At which pressure does the minimum direct gap of RbPbI2Br (Pmmm) reach 1.955 eV, within 0.010 eV? We answer this with calculations using PBEsol in GPAW. For this question, the set of allowed settings is fixed: 0, 1.5, 3 and 6 GPa.

Starting at 6 GPa, the calculation gives 1.571 eV. The result of the first run, made at the edge of the range of settings, was below the target. This leaves settings on one side only. Of these, 1.5 GPa is run next, with the result 1.982 eV. The target is between what 1.5 GPa and 6 GPa give. The next setting, 3 GPa, lies between them and gives 1.915 eV. The search ends without a match. The target of 1.955 eV lies between the results for the neighbouring settings 1.5 GPa and 3 GPa, but neither result is within the tolerance. The closer of the two is 1.5 GPa, with 1.982 eV. A straight line between the two results reaches the target at about 2.1 GPa.